A chosen work function sought among films that contain silicon

Which of 12 films that contain silicon has a work function of 4.29 eV within 0.03 eV? Work function is calculated one candidate at a time with r2SCAN in the unnamed code. The mean nearest-neighbour distance of the candidates, from earlier calculations:

```
candidate        crystal structure                     film  mean nearest-neighbour distance (Å)
Si4C(010)                     C2/m                    7.0 Å                                1.982
LaNi2SiSn(100)                I4mm                    6.4 Å                                2.422
PdPtSiGe(010)               Pmc2_1                   12.2 Å                                2.438
Ti4PdSi2Ge(010)                  –   7 Å, Pd at the surface                                2.543
VNi4Si2Ge(100)                   –    9 Å, V at the surface                                2.316
TaSi2(11-20)                P6_222                    4.0 Å                                2.518
CoPtSi2(010)                     –  12 Å, Pt at the surface                                2.275
Si3SnC2(11-20)                P3m1                    3.5 Å                                1.900
W2MoSi6(001)                  C222                    6.6 Å                                2.511
Ni2SiGe(010)                Pmc2_1                   17.2 Å                                2.282
Co2PdSi6(10-10)              P-3m1                   13.1 Å                                2.281
CoNiSiGe(010)               Pmc2_1                    5.8 Å                                2.229
```

The search is guided by earlier results for films that contain silicon: where the mean nearest-neighbour distance is larger, the work function is mostly smaller.

First candidate: W2MoSi6(001), 4.15 eV. Since the result falls short, the next pick has a smaller mean nearest-neighbour distance: PdPtSiGe(010) at 2.438 Å, yielding 4.28 eV. Match found after two runs: this crystal meets 4.29 eV within tolerance.